## Selection among crystals that contain gallium by formation energy

Candidates are calculated one after another until one has a formation energy of -1.887 eV/atom, within 0.020 eV/atom. The pool holds 11 crystals that contain gallium. The method is PBE+D3 in GPAW 26.7.0. The table below lists one value per candidate. That value is the volume per atom, taken from earlier calculations.

| candidate | volume per atom (Å³) |
|---|---|
| GaInSeS (P3m1) | 25.8 |
| GaTe (P6_3mc) | 31.0 |
| GaP (zinc blende) | 20.9 |
| Ga2SbP (P-4m2) | 24.8 |
| GaP (R-3m) | 21.0 |
| MgGa3InCdO8 (R3m) | 11.9 |
| GaInS2 (P-6m2) | 24.4 |
| GaIn2As3 (I-4m2) | 26.9 |
| Ga3InN4 (P-43m) | 12.8 |
| AlGa2InSb4 (Pm) | 30.7 |
| Ga4Bi2SbP (I-42m) | 28.3 |

This search draws on earlier results for crystals that contain gallium. In those, the formation energy was mostly higher when the volume per atom was larger. The next candidate is chosen accordingly.

1. Candidate one is GaP (zinc blende). The calculated value is -0.434 eV/atom.
2. The value is too high. The search moves to a smaller volume per atom. For MgGa3InCdO8, with 11.9 Å³, the result is -1.897 eV/atom.

This crystal is the one that was looked for.